Calculations in GPAW with rSCAN are used here. They should find the thickness of a film with (010) faces at which CsGeBr2Cl (Cm) reaches an electron affinity of 3.09 eV, within 0.05 eV. Before these calculations, the crystal structures had been relaxed with another method, r2SCAN. For this search, the available settings are 4, 8, 12 and 16 Å. Values in between cannot be calculated.

The first run, at 8 Å, gives 2.78 eV. The result is too low. One run says nothing about direction. So 16 Å is tried. The result is 3.26 eV.

Between 8 Å and 16 Å the target is crossed. So the next run is at 12 Å. It gives 3.08 eV. This is within the tolerance. The search ends.